LuTa2InO8 (P2): biaxial strain in the (001) plane for a specified band gap

For LuTa2InO8 (P2), the biaxial strain in the (001) plane giving a band gap of 3.469 eV, within 0.009 eV, is located through PBEsol calculations in SIESTA. Structural relaxation was done separately, with r2SCAN, before these runs. Permitted settings for the runs are -1.5, 0, +1.5 and +3 %. Intermediate values are not available.

The first run, at +3 %, gives 3.384 eV. The opening run at the end of the available range fell short of the target. With one side excluded, 0 % is tried next. It gives 3.486 eV. The target lies between the results at 0 % and +3 %. The next run, at +1.5 %, gives 3.440 eV. Look at 0 % and +1.5 %. No other setting lies between them. The target of 3.469 eV falls between their results. But both results miss the tolerance. So the search ends with 0 % as the closest, at 3.486 eV. Drawing a straight line between the two results gives about +0.6 %.